Runs with PBEsol in VASP 6.6.1 search for the share of As replaced by Sb that brings the lattice parameter c of Ga5InAs3P3 (Pm) to 9.8419 Å, within 0.0200 Å. At 0, 33.3, 66.7 and 100 % a run is possible, and at no other setting.

Run one: 100 %, giving 10.0941 Å.

Already at an end of the range, the first run gave a value that is too high. That leaves settings on one side only. Next is 33.3 %, which gives 9.8491 Å.

This lies within the tolerance. Done in two runs.